### Looking through films with (110) faces for a given ionisation energy

We search 12 films with (110) faces for an ionisation energy of 4.807 eV, within 0.100 eV, calculating one candidate at a time with PBE+D3 in Quantum ESPRESSO. The geometry comes from another method: we relax each crystal structure with PBE before computing anything else.

Here is the band gap for each candidate, taken from earlier calculations.

| candidate | crystal structure | film | band gap (eV) |
|---|---|---|---|
| BAs(110) | zinc blende | 15.3 Å | 0.32 |
| Cd2As2O7(110) | C2/m | 16.7 Å | 1.79 |
| Sr3Ca6BiSb2P3(110) | – | 9 Å, Sb at the surface | 0.33 |
| SiC(110) | zinc blende | 15.5 Å, H-capped | 1.69 |
| SrCa2BiP(110) | – | 9 Å, Bi at the surface | 0.18 |
| NaCl(110) | rock salt | 8.0 Å | 4.30 |
| InP(110) | zinc blende | 12.6 Å | 0.99 |
| InSb(110) | – | 9 Å, Sb at the surface | 0.72 |
| In2SbP(110) | – | 9 Å, P at the surface | 0.46 |
| In2SbAs(110) | – | 9 Å, As at the surface | 0.58 |
| SiS2(110) | I-42d | 13.4 Å | 2.47 |
| AlCuS2(110) | I-42d | 7.5 Å | 1.79 |

For films with (110) faces, earlier results tell us something useful: when the band gap is larger, the ionisation energy is mostly higher too. So we let the band gap steer the search.

1. We begin with SiC(110) and get 5.056 eV.
2. That is too high, so we pick a crystal with a smaller band gap: InP(110), at 0.99 eV, which gives 5.190 eV.
3. The result for InP(110) moves away from the target, against the rule of thumb, so band gap is not all that matters. We keep searching. Since we're above the target, we try In2SbAs(110), with its smaller band gap of 0.58 eV. It gives 4.734 eV.

That is the one we want, so we stop the search after three runs.